## Ta3Nb3Si4 (Amm2): setting the in-plane stress by means of the biaxial strain in the (001) plane

Which biaxial strain in the (001) plane brings the in-plane stress of Ta3Nb3Si4 (Amm2) to 3.4 GPa, within 0.6 GPa, was established by successive r2SCAN calculations with VASP. Calculations are available only at -1.6, -0.8, +0.8 and +1.6 %, so the search is confined to these settings.

At −0.8 %, the initial run yields −3.2 GPa. It is known that more stretching needs more tensile stress. As the result so far was too low, the search continued with +0.8 %, yielding 3.1 GPa. This lies within the tolerance, and the search ended there.